Which of 8 sheets that contain hafnium has an ionisation energy of 6.26 eV, within 0.02 eV? We calculate the ionisation energy with optB86b-vdW in VASP, one candidate at a time. We use crystal structures that PBE+D3(BJ) relaxed beforehand. We know the band gap of each candidate from earlier calculations, and the table shows these values.

```
candidate,form,band gap (eV)
HfSe2,"parallel, Se over Se",0.56
HfS3,2 layers,1.02
Zr2HfS6,single layer,1.10
HfS2,5 layers,0.98
Hf2TiS6,single layer,0.55
ZrHfSe2S2,2 layers,0.37
ZrHf2S6,2 layers,1.06
ZrHfS4,2 layers,1.02
```

Earlier results for sheets that contain hafnium guide the search. In these crystals, the ionisation energy is mostly higher when the band gap is larger. The first candidate, Zr2HfS6, gives 6.50 eV. This is too high, so the next candidate has a smaller band gap: HfS2, with 0.98 eV. It gives 6.39 eV. The result lies above the target. We therefore turn to HfSe2, whose band gap of 0.56 eV is smaller, and obtain 6.26 eV. The crystal thus fulfils the condition, and the search ends after three runs.